Task: find the biaxial strain in the (001) plane at which the mean nearest-neighbour distance of AlCo (CsCl type) reaches 2.457 Å within 0.001 Å, using PBE calculations in VASP. Runs are possible only at -1.6, -0.8, 0, +0.8 and +1.6 %.

The first run, at 0 %, gives 2.469 Å. The current value is too high. As stretching a crystal usually moves its atoms apart, −0.8 % is the setting to try next. It gives 2.463 Å.

Drawing a straight line through the last two results gives roughly −1.60 %. The closest setting, −1.6 %, yields 2.457 Å. The result is close enough to 2.457 Å, so the search is complete after three runs.